This search finds the biaxial strain in the (0001) plane that brings the in-plane stress of HfAl2 (P6_3/mmc) to 1.965 GPa, with a tolerance of 0.400 GPa. All runs were done with PET-MAD-S 1.6 in UPET. Keep in mind that the calculations are available at -1.6, -0.8, +0.8 and +1.6 % and at no other settings.

Starting at -0.8 %, we obtain -2.184 GPa.

At this point the result is too low. It is known that more stretching needs more tensile stress. Following that, the next run uses +0.8 %, and the value there is 2.036 GPa.

That meets the target within the tolerance, which ends the search after two runs.

An interpolation between the runs places an exact 1.965 GPa at about +0.773 %.